In this example we ask at which share of N replaced by C the density of states near the Fermi level of CaN2 (I4/mmm) reaches 0.423 states/eV per atom, within 0.005 states/eV per atom. We answer the question with calculations using r2SCAN in VASP. It should be kept in mind that runs are possible at 0, 6.25, 10 and 25 % and at no other settings.

The first run, at 0 %, gives 0.455 states/eV per atom. Since the first run sat at the edge of the available settings and its value was too high, the remaining settings all lie on one side. Of these, 6.25 % is tried next and gives 0.435 states/eV per atom. If we draw a straight line through the last two runs, it meets the target at roughly 10.0 %. We therefore take the nearest available setting, 10 %, and obtain 0.421 states/eV per atom. This lies within the tolerance, and we stop the search at this point.